Here the question is which of 11 crystals that contain sulfur reaches a formation energy of -0.76 eV/atom, within 0.04 eV/atom. We answer it by calculating one candidate after another with rev-vdW-DF2 in Quantum ESPRESSO.

For each candidate, earlier calculations already provide the volume per atom. The following table summarises these values.

\begin{tabular}{lr}
\hline
candidate & volume per atom (Å³) \\
\hline
Ge2BiSbS5 (P3m1) & 22.887 \\
BiSbS3 (R3m) & 25.236 \\
TaS2 (R-3m) & 19.633 \\
Ge8TeSe3S4 (Cm) & 22.932 \\
WMoS4 (P-6m2) & 17.991 \\
TaS2 (R3m) & 19.327 \\
TaMoSe2S2 (P-6m2) & 19.939 \\
CdSnP2S6 (R-3) & 23.172 \\
ReWTe2S2 (P-6m2) & 21.744 \\
Nb2PdS6 (C2/m) & 19.261 \\
Re2Mo2Se7S (P3m1) & 19.819 \\
\hline
\end{tabular}

The search draws on a trend among crystals that contain sulfur: in earlier results, those with a larger volume per atom mostly show a higher formation energy. For the first candidate, Nb2PdS6, the calculation gives -0.98 eV/atom. That is too low, so the next candidate has a larger volume per atom: TaMoSe2S2, at 19.939 Å³. It gives -0.89 eV/atom. From the last two results, a linear estimate places the target at a volume per atom of about 20.918 Å³. We choose ReWTe2S2, whose volume per atom of 21.744 Å³ is nearest, and obtain -0.17 eV/atom. After three runs, the search ends without a match. The results so far and the guiding rule place the wanted crystal at a volume per atom between 19.939 Å³ and 21.744 Å³, yet none of the untried candidates falls in that range. The closest result belongs to TaMoSe2S2, at -0.89 eV/atom.